# In-plane stress of NaLiFe2P2 (P4mm) as a function of biaxial strain in the (001) plane

We want the biaxial strain in the (001) plane at which NaLiFe2P2 (P4mm) has an in-plane stress of -1.44 GPa, to within 0.20 GPa. The runs below use PBEsol in VASP 6.6.1. Only the settings -1, -0.5, +0.5 and +1 % can be used here, so any value in between has to be judged from these runs.

We start at -0.5 %. This gives -0.91 GPa. At this point the result is too high. It is known that more stretching needs more tensile stress. Following that, the next run uses -1 %, and the value there is -1.84 GPa. This search finds no acceptable setting. The results for the adjacent settings -1 % and -0.5 % lie on either side of -1.44 GPa, and both fall outside the tolerance. -1 % is closer, with -1.84 GPa. By linear interpolation, the target corresponds to roughly -0.78 %.